**Searching crystals of space group I4/mmm for a desired density**

We searched 10 crystals of space group I4/mmm for a density of 7.492 g/cm³ (within 0.200 g/cm³). The density of each candidate was computed in turn with WC in SIESTA. For guidance we list the known mean atomic mass of each candidate:

```
candidate,mean atomic mass (u)
Be12Co,12.85
Na2SnBi5,151.20
Sc2GaN3,33.61
Hf2TiC3,73.48
La2CuO4,57.91
Y2GaN3,48.26
BaC2,53.78
Co3Ru2Si10,43.99
SrAl4,39.11
Ti2N2O,27.95
```

Earlier work on crystals of space group I4/mmm shows that their mean atomic mass and density mostly rise together: a higher mean atomic mass tends to mean a higher density. This informs our choice.

Calculating Ti2N2O first, we find a density of 3.300 g/cm³.

The value lies below the target, so we move to Hf2TiC3, whose higher mean atomic mass of 73.48 u should help. It gives 10.497 g/cm³.

Drawing a straight line through the last two points, we expect the target at a mean atomic mass of roughly 54.47 u. BaC2, at 53.78 u, is the nearest of those remaining and gives 4.009 g/cm³.

From a linear estimate based on the last two results, the target corresponds to a mean atomic mass near 64.36 u. The closest remaining candidate is La2CuO4 (57.91 u), which yields 6.836 g/cm³.

None of the candidates left untried has a mean atomic mass between 57.91 u and 73.48 u, which is where the results and the search rule place the crystal we want. We therefore close the search without a match. Of all the crystals computed, La2CuO4 came nearest, at 6.836 g/cm³.